## Which of the films with (11-20) faces has the ionisation energy we want

The goal: among 11 films with (11-20) faces, find an ionisation energy of 5.18 eV. Within 0.06 eV is fine. The ionisation energy comes from PBE+D3, run in CP2K, candidate by candidate. One thing to know: the crystal structures came from an earlier relaxation with PBE. Each candidate has a known band gap from earlier calculations. They are listed below.

```
candidate	crystal structure	film	band gap (eV)
AlInO3(11-20)	R3c	10.4 Å	1.7
Cd5Te4S(11-20)	R3m	4.6 Å	2.1
Ga2AsP(11-20)	R3m	8.0 Å	1.2
CaZn2As2(11-20)	P-3m1	4.2 Å	1.5
CsGeBr3(11-20)	R3m	12.0 Å	2.3
GaInSb2(11-20)	P3m1	4.5 Å	1.3
InAlSb2(11-20)	R3m	6.8 Å	0.2
Zn6Cd2SeS7(11-20)	–	8 Å, Se at the surface	2.2
In2PN(11-20)	P3m1	3.9 Å	1.5
Ga2In2AsP3(11-20)	R3m	6.1 Å	0.6
GaInBi2(11-20)	P3m1	7.0 Å	0.4
```

We look at earlier results for films with (11-20) faces. Those with a larger band gap mostly show a higher ionisation energy. So we choose with that in mind.

The first run is In2PN(11-20), and it gives 5.45 eV. The value is too high, so we move to a smaller band gap. We take Ga2AsP(11-20) (1.2 eV) and get 5.20 eV. So this is the crystal we were looking for.